**Which share of V replaced by Nb brings V3Ni (Pm-3n) to the target density?**

We want the share of V replaced by Nb that brings the density of V3Ni (Pm-3n) to 7.200 g/cm³, allowing 0.080 g/cm³ either way. Calculations with HSE06 in the unnamed code settle this. The settings we can compute are limited to 0, 16.7, 66.7, 83.3 and 100 %.

The starting point is 100 %, with a result of 8.682 g/cm³. A first run at the outermost setting gave a value that was too high. The only way to go from there is toward the other end, so we tried 66.7 % next and got 8.229 g/cm³.

We are getting closer but have not reached the target yet, so we continue to 0 %, which gives 7.155 g/cm³. That falls within the tolerance, which finishes the search after three runs.